We want the share of Ag replaced by Fe at which the lattice parameter a of Ag (fcc) reaches 4.157 Å, within 0.002 Å. SevenNet-0 calculations in SevenNet answer this. The runs exist for 0, 3.7, 6.25 and 12.5 %, and for no other settings.

We start at 12.5 %. The result is 4.125 Å. With the first run placed at the extreme end of the range and its result too low, the search could only move in one direction. 6.25 % was therefore tried next, giving 4.148 Å. A straight line through the last two runs reaches the target at about 3.8 %. The nearest available setting is 3.7 %. It gives 4.157 Å. This lies within the tolerance of the target, so the search ends.